Searching crystals of space group P3m1 for a target density

Search among 13 crystals of space group P3m1 for a density of 7.20 g/cm³ within 0.30 g/cm³, calculating one candidate at a time with r2SCAN in the unnamed code. Mean atomic mass is known for all candidates and listed here:

| candidate | mean atomic mass (u) |
|---|---|
| Ga3BiP2 | 80.02 |
| GaInAs2N4 | 48.80 |
| InBPN | 42.65 |
| NbSi4C5 | 26.53 |
| ZrHf2TaN4 | 85.65 |
| KLuMgH6 | 27.16 |
| Zn8SO7 | 41.69 |
| MgTiN2 | 25.05 |
| Ta3MoC2 | 110.47 |
| NiTeSe | 88.42 |
| ZnCd3Hg2Te6 | 130.78 |
| In2Ni2Au | 108.80 |
| AlInSbP | 73.63 |

For crystals of space group P3m1, earlier results link a higher mean atomic mass mostly to a higher density, which guides the next choice.

Beginning with Ta3MoC2, the result is 13.63 g/cm³. This is too high, so a crystal with a lower mean atomic mass is taken next: Zn8SO7, whose mean atomic mass is 41.69 u. It gives 5.49 g/cm³. By a straight line through the last two points, the target lies near 56.14 u in mean atomic mass. GaInAs2N4 (48.80 u) is nearest and gives 5.88 g/cm³. The last two results, joined by a straight line, reach the target at a mean atomic mass of approximately 72.86 u. The next candidate is therefore AlInSbP (73.63 u), giving 4.48 g/cm³. Contrary to the guide, AlInSbP is further off. Mean atomic mass alone does not set the result. Continuing. Since the value is too low, the search turns to a higher mean atomic mass, choosing In2Ni2Au (108.80 u). It gives 10.72 g/cm³. Linear estimate from the last two results: mean atomic mass about 88.96 u. Closest remaining is NiTeSe, at 88.42 u, giving 7.10 g/cm³. That meets the target. The search ends with this crystal after six runs.